Goal: find the biaxial strain in the (0001) plane that brings the density of Co2Ir (P3m1) to 13.829 g/cm³, give or take 0.030 g/cm³. Method: PBE, code: VASP. Runs are possible only at -3, -2, -1 and 0 %.

A first calculation at −2 % yields 14.239 g/cm³. The value so far is too high. Since stretching a crystal usually lowers its density, the next setting to try is −1 %, which gives 14.040 g/cm³. From the last two runs, a straight line predicts the target at roughly +0.1 %. The nearest setting on offer is 0 %. It yields 13.843 g/cm³. That is close enough to 13.829 g/cm³ to count, so the search ends after three runs.

The runs described above are listed below in the order in which they were made.

```
strain (%)  density (g/cm³)
−2                   14.239
−1                   14.040
0                    13.843
```